## Selecting a crystal with a target ionisation energy from films with (11-20) faces

The question addressed here is which of 14 films with (11-20) faces has an ionisation energy of 5.09 eV, within 0.09 eV. The ionisation energy is calculated with HSE06 in the unnamed plane-wave code for one candidate at a time. Structural relaxation had been performed earlier with PBEsol, and the resulting crystal structures were used as they were.

As a starting point, the table below collects the band gap of each candidate, as obtained in earlier calculations.

| candidate | crystal structure | film | band gap (eV) |
|---|---|---|---|
| Cs2TiBr3Cl3(11-20) | R3m | 3.7 Å | 3.25 |
| CdPbSeS(11-20) | R3m | 10.4 Å | 2.26 |
| Hg5Si2Ge3S5(11-20) | – | 9 Å, Si at the surface | 0.87 |
| B2PN(11-20) | P3m1 | 5.8 Å | 1.63 |
| K2ZnCdBi2(11-20) | P-6m2 | 9.6 Å | 1.15 |
| Ga2AsN(11-20) | P3m1 | 9.0 Å | 0.97 |
| Al2GaSb3(11-20) | P3m1 | 8.7 Å | 1.19 |
| Sc2O3(11-20) | P-3m1 | 10.1 Å | 4.38 |
| Cd5TeSeS3(11-20) | R3m | 8.5 Å | 2.27 |
| Hg2TeSe(11-20) | P3m1 | 6.7 Å | 1.74 |
| GaIn3N4(11-20) | R3m | 5.2 Å | 1.43 |
| MgPbO3(11-20) | R3c | 10.8 Å | 2.04 |
| CoAgO2(11-20) | P6_3/mmc | 7.1 Å | 1.81 |
| MgZnSe2(11-20) | R3m | 10.2 Å | 3.22 |

For films with (11-20) faces, earlier results indicate that a larger band gap mostly comes with a higher ionisation energy. This relation is used to direct the search.

The search opens with MgZnSe2(11-20), for which the ionisation energy comes to 6.52 eV.

The result is too high, so a candidate with a smaller band gap is needed, and Hg2TeSe(11-20), at 1.74 eV, gives 5.73 eV.

Because the value exceeds the target, Ga2AsN(11-20) is tried next, since its band gap of 0.97 eV is smaller. It returns 5.00 eV.

Ga2AsN(11-20) meets the target with 5.00 eV, and the search ends after three runs.